# Identifying which of the crystals that contain cadmium meets a set Young's modulus

This search looked for a crystal among 14 crystals that contain cadmium whose Young's modulus was 50.69 GPa to within 1.00 GPa. Each candidate was calculated separately with PET-OMat-S+D3(BJ) in UPET 0.3.1.

Values of mean nearest-neighbour distance for each candidate, taken from earlier calculations, were as follows.

| candidate | structure | mean nearest-neighbour distance (Å) |
|---|---|---|
| Mg5Cd6HgTe6S6 | P31m | 2.6120 |
| Cd5TeSeS3 | Imm2 | 2.5975 |
| MgZn2Cd3S6 | P3m1 | 2.4096 |
| Rb4CdAsP | R3m | 3.0278 |
| MgCd5SeS5 | Cm | 2.5164 |
| CdCu2SiTe4 | Ama2 | 2.5814 |
| Cd3PbSe4 | Cm | 2.6759 |
| Cd5Te4Se | I-4 | 2.7419 |
| Cd4Te2SeS | Pm | 2.6415 |
| ZnCd6Te6S | Cm | 2.6908 |
| Mg3Cd3Te4S2 | Pm | 2.6318 |
| Cd2SeS | P3m1 | 2.5802 |
| BeCd5SeS5 | Cm | 2.4015 |
| Zn3CdSeS3 | R3m | 2.3813 |

Among crystals that contain cadmium, a larger mean nearest-neighbour distance had mostly gone with a lower Young's modulus in earlier results, and the choice was guided by this.

For the first candidate, Cd4Te2SeS, the calculated Young's modulus was 33.02 GPa.

The value was too low. The search moved to a smaller mean nearest-neighbour distance with BeCd5SeS5 (2.4015 Å), which gave 50.29 GPa.

Its result lay close enough to the target of 50.69 GPa, so this was the crystal that was looked for.